It was to be determined which of 13 crystals that contain magnesium has a formation energy of -2.777 eV/atom within 0.100 eV/atom. Candidates were calculated one after the other using VASP at the r2SCAN level. From earlier calculations, the following values of mean nearest-neighbour distance are available for the candidates.

| candidate | structure | mean nearest-neighbour distance (Å) |
|---|---|---|
| La2MgTiO6 | P4/mmm | 2.0751 |
| MgAg | CsCl type | 2.8575 |
| Mg3ZnSeS3 | Pm | 2.4080 |
| MgZnPbSe3 | P3m1 | 2.5931 |
| Mg4ZrSnO8 | F-43m | 2.0051 |
| K2MgC2O6 | R-3m | 1.6267 |
| MgZnSi2O6 | Cm | 1.7297 |
| CaMg2CdSe4 | Cm | 2.6126 |
| Mg4SiSnO8 | F-43m | 1.8675 |
| MgGeSbAs | P-4 | 2.5689 |
| CaMgAsI | Pmm2 | 2.7324 |
| BaMg3O4 | Pm-3m | 2.3826 |
| MgAg | Cmcm | 2.8234 |

For crystals that contain magnesium, it was found earlier that the formation energy is mostly higher where the mean nearest-neighbour distance is larger. This trend is used in selecting candidates. The calculations began with MgAg (Cmcm), whose formation energy came out as -0.156 eV/atom. The value exceeds the target. Accordingly, Mg4SiSnO8, whose mean nearest-neighbour distance is smaller at 1.8675 Å, was calculated next and yielded -2.769 eV/atom. This crystal is therefore the one that was sought, and the search is ended.